To find the biaxial strain in the (0001) plane at which the density of CoO (R-3m) comes to 7.17 g/cm³ (within 0.01 g/cm³), I did a series of PBEsol calculations with VASP. Only -1, -0.5, 0, +0.5 and +1 % are available as settings for these runs.

I started at +1 %, which gave 7.06 g/cm³. With the current value too low, and given that stretching a crystal usually lowers its density, the sensible next step was 0 %. It produced 7.13 g/cm³. From a linear estimate through the last two runs, the target should be at about −0.57 %. At −0.5 %, the nearest available setting, the result was 7.17 g/cm³. With that, the target of 7.17 g/cm³ is met within the tolerance, and the search is done.